This search looks for a crystal among 11 crystals of three elements whose minimum direct gap comes to 1.5 eV, to within 0.2 eV. Each is calculated in turn with PBEsol in VASP 6.6.1.

Earlier calculations supply formation energy for all candidates, listed below.

```
candidate  structure  formation energy (eV/atom)
Y2Ga3N5         Immm                     -0.7244
NaLi5Bi2        P3m1                     -0.5097
Zn3HgSe4       P-4m2                     -0.5356
SrBi2O6        P-31m                     -1.4592
TiSi2C3        I-4m2                     -0.1050
B3SbAs2         P3m1                      0.1676
ZrSO           I-4m2                     -1.9883
YAl3O6           R-3                     -3.2466
Li3NbO4         Pnma                     -2.4852
ScGaO3          C2/c                     -2.6281
LaScO3           R3c                     -3.6220
```

For crystals of three elements, a higher formation energy has mostly gone with a smaller minimum direct gap in earlier results. That trend steers the selection.

Starting point NaLi5Bi2, result 0.5 eV. The result is below target, so SrBi2O6, with a lower formation energy of -1.4592 eV/atom, is next. It gives 1.5 eV. Match found after two runs: this is the crystal that was sought.